We require a crystal, from 9 crystals that contain phosphorus, whose effective electron mass is 0.61 mₑ (tolerance 0.01 mₑ). Each candidate is calculated in turn with VASP at the PBEsol level.

Previous calculations provide the band gap for each candidate, as follows.

```
candidate	structure	band gap (eV)
NaLaZn2Cd2P4	Pm	0.71
Rb3KZnP2	R3m	0.84
Li3PO4	I-42m	5.93
SrZnPF	P4/nmm	0.80
Al4Sb2AsP	I-42m	0.58
HfPN3	Amm2	0.77
LaAlP2	P3m1	0.44
Mg2Be4P3N	Cm	0.55
CaIn2P2	P6_3/mmc	0.46
```

Earlier results for crystals that contain phosphorus show that those with a larger band gap mostly have a larger effective electron mass. This guides the choice of candidates.

Starting with Mg2Be4P3N, the effective electron mass comes out at 0.53 mₑ.

This is below the target, so a crystal with a larger band gap was chosen next: Rb3KZnP2, whose band gap is 0.84 eV. It gives 0.26 mₑ.

Contrary to the rule of thumb, Rb3KZnP2 took the value further from the target, which shows that more than the band gap is involved. Next comes Li3PO4, chosen for its larger band gap of 5.93 eV because the last result was too low, and it yields 0.61 mₑ.

This crystal fits the target, and the search stops here.